**Which of the crystals with the wurtzite structure has the wanted heat capacity at 300 K**

Search among 11 crystals with the wurtzite structure for a heat capacity at 300 K of 24.2 J/(K·mol of atoms), tolerance 0.2 J/(K·mol of atoms). Each candidate run separately with PBEsol in Quantum ESPRESSO 7.5. Below is the volume per atom for every candidate, taken from earlier calculations.

| candidate | volume per atom (Å³) |
|---|---|
| InN | 15.4 |
| CdO | 16.2 |
| MgS | 22.5 |
| HgS | 25.5 |
| ZnS | 19.2 |
| CdSe | 28.2 |
| CdS | 24.8 |
| SnC | 15.9 |
| AlN | 10.5 |
| MgTe | 33.4 |
| GaN | 11.4 |

Earlier results on crystals with the wurtzite structure: volume per atom and heat capacity at 300 K mostly rise together. A larger volume per atom usually means a higher heat capacity at 300 K. This guides which candidate to try.

Began with ZnS, which gives 22.6 J/(K·mol of atoms).

Too low a result points to a larger volume per atom, and MgS, at 22.5 Å³, is calculated next, yielding 22.0 J/(K·mol of atoms).

MgS does not follow the rule. Other factors besides volume per atom matter. Going on. Under target, so larger volume per atom next. Candidate CdSe, volume per atom 28.2 Å³. Result: 24.1 J/(K·mol of atoms).

This is the crystal we were looking for. The search ends.